At what biaxial strain in the (001) plane does the density of states near the Fermi level of Zn4Ni3Cu (I4/mmm) reach 0.40 states/eV per atom, within 0.01 states/eV per atom? This is determined by calculations with PBEsol in VASP 6.6.1. Only the settings -0.8, 0, +0.8 and +1.6 % are available for runs.

The search begins at 0 %, with a result of 0.37 states/eV per atom. As the value is below the target and one run cannot show the direction, the next run is at +1.6 %. The result is 0.43 states/eV per atom. Drawing a straight line through the last two results places the target at about +0.80 %. The run is made at +0.8 %, the nearest setting, and gives 0.40 states/eV per atom. This is within the tolerance, and the search ends here.